One candidate at a time, r2SCAN+SOC calculations in the unnamed code give the change in volume per atom of 14 point defects in crystals that contain nitrogen, until one reaches 3.87 % within 0.50 %. Previous calculations supply the following values of distance to the site's neighbours:

| candidate | crystal structure | defect | mean distance to neighbours (Å) |
|---|---|---|---|
| Al4PN3 | P3m1 | S-doped, cell of 32 atoms | 2.2943 |
| TaMoN | P4/nmm | 12.5% As | 2.4323 |
| Ta3N5 | Cmcm | 16.7% Sn | 2.1736 |
| Sc3InN | Pm-3m | P-doped, cell of 40 atoms | 2.4099 |
| Hf3N4 | I-43d | As-doped, cell of 28 atoms | 2.7222 |
| Sc2InN3 | Immm | 25% Zr | 2.2612 |
| TaNbN2 | P-6m2 | 25% F | 2.5455 |
| Hf2Ti5N7 | C2/m | Sn-doped, cell of 28 atoms | 2.1874 |
| NbN | WC type | Ge-doped, cell of 36 atoms | 2.3560 |
| TaN | WC type | Se-doped, cell of 36 atoms | 2.3906 |
| Ta4NbN5 | P-6m2 | Zr-doped, cell of 40 atoms | 2.2780 |
| Zr2NbC2N | P-3m1 | Mo-doped, cell of 24 atoms | 2.2726 |
| Y8C3N | R-3m | 3.12% Hf | 2.2081 |
| MoN | P6_3/mmc | Hf-doped, cell of 72 atoms | 2.2351 |

Within point defects in crystals that contain nitrogen, earlier results link a larger distance to the site's neighbours to a larger change in volume per atom in most cases. This points the search to the next candidate. For Ta3N5 with 16.7% Sn, calculated first, the result is 2.17 %. This is too low, so a crystal with a larger distance to the site's neighbours is next: Hf-doped MoN, with 2.2351 Å. It gives 0.46 %. The result for Hf-doped MoN moved away from the target, against the rule of thumb. So the distance to the site's neighbours is not all that counts, and the search continues. Since the value falls short of the target, Ge-doped NbN follows, with a larger distance to the site's neighbours of 2.3560 Å. It yields 0.19 %. The calculation for Ge-doped NbN moved away from the target. The distance to the site's neighbours is therefore not the only guide, but the search goes on. Since the value falls short of the target, TaMoN with 12.5% As follows, with a larger distance to the site's neighbours of 2.4323 Å. It yields 5.31 %. Based on a straight line through the last two values, the target lies at a distance to the site's neighbours of approximately 2.4108 Å. The closest candidate not yet calculated is P-doped Sc3InN, at 2.4099 Å, and its result is 3.72 %. That settles the search: this crystal is the one wanted.